Question: which strain along [010] under uniaxial stress gives Si5GeN8 (Pm) a minimum direct gap of 3.76 eV, to within 0.02 eV? Runs with SIESTA at the PBEsol level settle it. Relaxation of the structures was done earlier with PBE. Runs are available only at -1, 0, +1 and +2 %.

The first run, at 0 %, gives 4.00 eV. The value is too high. With only one point, the direction is unclear, so we try -1 %, which gives 4.09 eV. From a straight line through the last two runs, the estimate is +2.7 %. The run at +2 %, nearest to it, gives 3.75 eV. That matches 3.76 eV within tolerance, so the search stops here, after three runs.